This report follows a search among 13 films that contain oxygen. The target is a band gap of 3.790 eV within 0.100 eV, and we calculate each candidate with PBEsol in GPAW 26.7.0.

Earlier calculations give the mean nearest-neighbour distance for each candidate, as the table lists.

```
candidate        crystal structure                   film  mean nearest-neighbour distance (Å)
NiO(001)                 rock salt                  6.1 Å                                2.008
SiGeO4(001)                P-42_1m                 11.2 Å                                1.805
Sr2PdO3(001)                  Immm                  6.4 Å                                2.200
AlInO3(100)                   C2/m                 12.6 Å                                1.854
ScOF(010)                   P2_1/c                  7.7 Å                                1.991
TiIrO4(100)                   Cmmm                  9.6 Å                                1.919
Ge3Sn3S4O8(001)                  –  8 Å, S at the surface                                1.995
MgZnO2(11-20)                 R-3m                  4.5 Å                                2.009
BiVO4(001)                  I4_1/a                  5.8 Å                                1.810
TiO2(001)                     Pnma                 13.5 Å                                1.836
C5S2O8(0001)                     –  8 Å, S at the surface                                1.410
SiO2(101)                   rutile                  9.0 Å                                1.699
SnO2(001)                     Pa-3                  5.1 Å                                2.006
```

Among films that contain oxygen, a larger mean nearest-neighbour distance mostly goes with a smaller band gap, according to earlier results. The search uses this to pick candidates.

Our first calculation, for ScOF(010), yields a band gap of 2.712 eV. The result is too low, so we move to a crystal with a smaller mean nearest-neighbour distance: TiO2(001), with 1.836 Å. It gives 2.657 eV. This time the rule of thumb fails: TiO2(001) moves the result away from the target. We keep in mind that mean nearest-neighbour distance is not all that counts and go on. We are below the target and move to a smaller mean nearest-neighbour distance: SiO2(101), at 1.699 Å, yields 3.829 eV. This crystal is the one the search looks for, so it ends here.